Using optB88-vdW in CP2K, we look for the strain along [010] under uniaxial stress at which TiNbSi2Ge2 (C2) reaches a volume per atom of 15.71 Å³, allowing 0.01 Å³ either way. Runs can only be done at the following settings: -2.4, -1.6, -0.8 and 0 %.

We start at 0 % and get 15.80 Å³. The value so far is too high. Since stretching a crystal usually gives it more volume, the next setting to try is -1.6 %, and it gives 15.61 Å³.

A linear estimate based on the last two runs lands at about -0.76 %. The run at the nearest setting, -0.8 %, gives 15.71 Å³. This falls inside the tolerance, so the search is finished.

Every run from the steps above, in order:

| strain (%) | volume per atom (Å³) |
|---|---|
| 0 | 15.80 |
| -1.6 | 15.61 |
| -0.8 | 15.71 |